# A search among crystals of space group C2 for a given band gap: progress report

Among 13 crystals of space group C2, we want one with a band gap of 3.425 eV, accepting a deviation of up to 0.100 eV. The candidates are run one by one with PBEsol in Quantum ESPRESSO 7.5. Below are the values of formation energy for all candidates, as obtained in earlier calculations.

```
candidate      formation energy (eV/atom)
V2ZnCdS7                           -0.505
AlGa2P3                            -0.462
Fe2Se2S                            -0.398
ZnHgSnSe2S2                        -0.398
Al8Cu3Ir                           -0.304
NaLiTa2Ge2O10                      -2.351
AlAgAs2P2                          -0.079
Ga3In2As3N2                        -0.183
Ti2GeO6                            -2.581
AlIn4As3P2                         -0.257
AlGa2InP4                          -0.388
CrCdSi                              0.199
WSnO5                              -1.891
```

For crystals of space group C2, previous results suggest that the formation energy and the band gap tend to move in opposite directions: a higher formation energy mostly means a smaller band gap. The search makes use of this. The first candidate is WSnO5, and its band gap comes out as 2.387 eV. That is too low, so the next candidate should have a lower formation energy. We chose Ti2GeO6, whose formation energy is -2.581 eV/atom, and it gives 3.848 eV. A straight line through the last two results puts the target at a formation energy of about -2.381 eV/atom. Of the remaining candidates, NaLiTa2Ge2O10 (-2.351 eV/atom) comes nearest, and it gives 3.423 eV. With this value inside the tolerance, the search is complete and this crystal is the answer.